The question here is which of 9 crystals of space group P3m1 has a Debye temperature of 137.9 K, to within 10.0 K. I calculated the Debye temperature of the candidates one after another with PET-OMat-S, using UPET. The mean atomic mass of each candidate is already known and is listed in the table below.

```
candidate  mean atomic mass (u)
TaWSi2C4                     59
CoRh                         81
B3P2N                        18
AlAuTe2                     120
Al6As5P                      47
Zr3TiRe8                    151
Cd3TeS2                      88
Ni2AgIr3                    134
TiTaCrN3                     54
```

I chose candidates using a trend seen in earlier results for crystals of space group P3m1: those with a higher mean atomic mass mostly have a lower Debye temperature.

The first candidate was Cd3TeS2, for which I obtained a Debye temperature of 182.4 K. Since the result is above the target, the next candidate was AlAuTe2, with a higher mean atomic mass of 120 u. This gave 131.2 K. This agrees with 137.9 K within the tolerance, so no further candidates needed to be examined.